We search 11 crystals that contain silicon for a shear modulus of 16 GPa, within 2 GPa. The calculations use SevenNet-0 in SevenNet. One candidate is done at a time. Below is the volume per atom for each candidate, taken from earlier calculations.

| candidate | structure | volume per atom (Å³) |
|---|---|---|
| ZrCo6Si3Ge3 | P-6m2 | 12.8 |
| TiSi2SnO8 | Pm | 9.8 |
| Cd2SiGeN4 | Pc | 12.9 |
| CoPtW8Si2 | P422 | 14.9 |
| CoPdSiGe | Pm | 13.9 |
| Ge2SiN4 | Cc | 10.9 |
| TaWMoSi6 | Cm | 14.0 |
| NbVSi4 | C2/m | 13.9 |
| HfCo2PtSi4 | Pm | 13.9 |
| Co4Si3Ge | Pmc2_1 | 12.1 |
| Si3GeSn6 | Cm | 29.6 |

Among crystals that contain silicon, earlier results link the two properties. When the volume per atom is larger, the shear modulus is mostly lower. The choice follows this. TaWMoSi6 is calculated first. It gives 64 GPa. Since the result is too high, the next candidate has a larger volume per atom. This is Si3GeSn6, with 29.6 Å³. Its result: 15 GPa. This is the crystal that was sought.